Searching among crystals of space group P-3m1 for a target effective hole mass

Out of 12 crystals of space group P-3m1, we wanted the one whose effective hole mass is 1.6 mₑ, give or take 0.1 mₑ. Each candidate was calculated in turn with optB88-vdW, using CP2K.

Previous calculations provide the band gap of all candidates, as follows:

| candidate | band gap (eV) |
|---|---|
| Sc2Ge2Te5 | 0.76 |
| Ge2Sb2Te5 | 0.41 |
| GaInS2 | 0.63 |
| CdGe2Cl6 | 2.58 |
| Cs2PtC2 | 1.24 |
| CdGe2Br6 | 2.20 |
| CdH2O2 | 1.63 |
| K3NaTe2O8 | 2.34 |
| Ge3I4Br2 | 1.02 |
| HfTiS4 | 0.33 |
| ZrHf2S6 | 0.89 |
| SrCa2As2 | 1.52 |

Earlier results for crystals of space group P-3m1 show that those with a larger band gap mostly have a larger effective hole mass. That gives a sensible way to choose which candidate to try.

The search begins with CdGe2Cl6. Its effective hole mass is 2.3 mₑ. This is more than the target, which points toward a smaller band gap. CdGe2Br6, with 2.20 eV, gives 1.7 mₑ. This crystal is the answer, since its result is within the tolerance of the target.